Using SIESTA with LDA, 13 crystals of space group Pmm2 are screened one at a time for a degree of spin polarisation near the Fermi level of 63.6 %, within 3.0 %. The mean atomic mass of every candidate is already known and is listed below.

| candidate | mean atomic mass (u) |
|---|---|
| Mn2Fe3Co3 | 56.78 |
| Co5Re3 | 106.66 |
| MgCrPBr | 46.79 |
| InCo3Au3Sn | 125.15 |
| InCuSn2O6 | 51.18 |
| FeNi | 57.27 |
| MnFePdPt | 103.07 |
| KTiSeO | 45.48 |
| Ni3Pd | 70.62 |
| Co3Pd | 70.80 |
| CsTiSeO | 68.94 |
| InNi3Au3Sn | 125.06 |
| RbTiSeO | 57.08 |

Earlier results for crystals of space group Pmm2 show that those with a higher mean atomic mass mostly have a lower degree of spin polarisation near the Fermi level. This guides the choice of candidates.

Co5Re3 was calculated first and gives 8.9 %.

Since the result falls short, FeNi is chosen for its lower mean atomic mass of 57.27 u. Result: 27.7 %.

That is too low, so a crystal with a lower mean atomic mass is next: KTiSeO, with a mean atomic mass of 45.48 u. It gives 88.6 %.

From the last two results, a linear estimate calls for a mean atomic mass of roughly 50.32 u. Next is InCuSn2O6, with 51.18 u, returning 64.1 %.

The crystal meets the requirement, so no further candidates are checked. Total: four runs.